## Selection of a crystal with a required minimum direct gap from crystals that contain silicon

The question addressed here is which of 15 crystals that contain silicon reaches a minimum direct gap of 1.209 eV, with a tolerance of 0.100 eV. It is answered by calculating the minimum direct gap with PBEsol in Quantum ESPRESSO 7.5, candidate by candidate.

The values of the mean atomic mass, known beforehand for all candidates, are given in the table below.

| candidate | structure | mean atomic mass (u) |
|---|---|---|
| SiS2 | P6_222 | 30.74 |
| Si7Ge | Cm | 33.65 |
| ZrSi5N8 | I-4 | 24.55 |
| SiGe2PbO8 | Cmmm | 42.38 |
| Zr2HfSiO8 | P-4m2 | 43.08 |
| Ge2SiN4 | Cc | 32.77 |
| MgAg2SiO4 | I-4 | 41.52 |
| CaLi2SiO4 | P3_121 | 18.25 |
| KLaSiS4 | P2_1/m | 47.76 |
| Zr3SiO8 | P-4m2 | 35.81 |
| SiGeO4 | Fmmm | 27.45 |
| Si4GeC5 | P3m1 | 24.50 |
| Si9Ge5 | Imm2 | 43.99 |
| CdSiP2 | I-42d | 50.61 |
| Ti2Pt2SiGe | P-4m2 | 97.77 |

In earlier results for crystals that contain silicon, those with a higher mean atomic mass have, for the most part, a smaller minimum direct gap. The selection of candidates takes this into account. The first candidate is ZrSi5N8, whose minimum direct gap comes out as 3.329 eV. With the value too high, CdSiP2 is chosen next for its higher mean atomic mass of 50.61 u. The calculation returns 1.233 eV. With this result inside the tolerance, the crystal sought has been found after two runs.